For LiZnP (half-Heusler), we look for the biaxial strain in the (001) plane that gives an in-plane stress of 2.924 GPa (within 0.300 GPa). Calculations with PBE in SIESTA 5.4.2 will tell us. Keep in mind that we cannot pick any setting we like. Runs exist for -2, -1, +1 and +2 % and nothing else.

We start at -1 %. The result is -1.342 GPa. So far the value is too low. Since more stretching needs more tensile stress, the search moves to +1 %. That run gives 1.411 GPa.

A linear estimate gives about +2.1 %. We pick +2 %, the closest available setting. The run gives 2.720 GPa. This is within the tolerance, and the search ends. In total we made three runs.